Question: at what strain along [1-100] under uniaxial stress does the volume per atom of SnC (P6_3mc) reach 15.73 Å³, within 0.03 Å³? I answered this with PBEsol calculations in GPAW. Only -3, -1.5, 0, +1.5 and +3 % can be run, and nothing in between.

First run, at 0 %: 15.86 Å³. The last value is too high, and stretching a crystal usually gives it more volume. The next setting is therefore −3 %, with a result of 15.59 Å³. Fitting a line through the last two results puts the target near −1.4 %. I ran the nearest setting, −1.5 %: 15.72 Å³. The target was 15.73 Å³, and this result is within the tolerance, which ends the search.